The aim is to find the strain along [100] under uniaxial stress at which Y6AlInN8 (C2/m) has a maximum zone-centre phonon frequency without LO shift of 605.1 cm⁻¹, to within 0.5 cm⁻¹. Runs are made with PBEsol in the unnamed plane-wave code. The calculations are limited to -0.75, 0, +0.75 and +1.5 %, and no other settings are possible.

Starting at 0 %, the value comes out as 602.0 cm⁻¹. The value is below the target. With a single point the direction is not yet known, so we try -0.75 % next and get 605.0 cm⁻¹. Since this lies within the tolerance, the setting is accepted and the search ends.